Here the question is which of 11 crystals that contain calcium reaches a formation energy of −3.387 eV/atom within 0.100 eV/atom, answered by calculating one candidate at a time with PBEsol in VASP.

Listed below is the volume per atom for each candidate, as known from earlier calculations.

\begin{tabular}{lr}
\hline
candidate & volume per atom (Å³) \\
\hline
Ca2Y2Sb2C (P-6m2) & 28.27 \\
Ca3CdI2N2 (Cmm2) & 27.80 \\
BaCaHf2O6 (P4/mmm) & 13.87 \\
Ca3SbN (Pm-3m) & 22.27 \\
CaZn2CdO4 (P3m1) & 14.22 \\
Ca6MgTl (R-3m) & 33.09 \\
SrCaHf2O6 (Fm-3m) & 13.58 \\
Ca2HfPbO6 (P4/mmm) & 14.03 \\
SrCa (Pmma) & 46.26 \\
CaLiGaAs2 (P3m1) & 20.85 \\
CaLaBi (I4/mmm) & 32.40 \\
\hline
\end{tabular}

In earlier results for crystals that contain calcium, a larger volume per atom usually came with a higher formation energy. Candidates were selected with this in mind.

Calculation starts with SrCa, which gives 0.015 eV/atom. Too high. A crystal with a smaller volume per atom is chosen, CaZn2CdO4 (14.22 Å³), and gives −1.663 eV/atom. The value lies above the target. The search therefore moves to SrCaHf2O6, whose volume per atom of 13.58 Å³ is smaller, and obtains −3.411 eV/atom. This matches −3.387 eV/atom within the tolerance, and the search ends with this crystal.